Target: an electron affinity of 3.23 eV ± 0.03 eV. Candidates: 8 sheets that contain tellurium. Method: SCAN, VASP, one candidate per run. Geometries were taken from a prior relaxation with r2SCAN. The band gap of each candidate is known from earlier calculations and is listed below.

| candidate | band gap (eV) |
|---|---|
| AlGaTe2 | 1.6 |
| AlTe | 1.8 |
| AlGa3Te4 | 1.3 |
| GaTe | 1.2 |
| Pt3Te4S2 | 0.5 |
| Al3GaTe4 | 1.6 |
| Pt3Te2Se2S2 | 0.9 |
| Hf2TeSeS2 | 0.3 |

Within sheets that contain tellurium, the band gap and the electron affinity have so far tended to move in opposite directions, those with a larger band gap mostly having a smaller electron affinity. This informs the selection.

The first candidate is Al3GaTe4, and its electron affinity comes out at 3.48 eV. Too high. Moving to a larger band gap, the search takes AlTe, whose band gap is 1.8 eV, and obtains 3.24 eV. This crystal is therefore the one sought, and no further candidates are examined.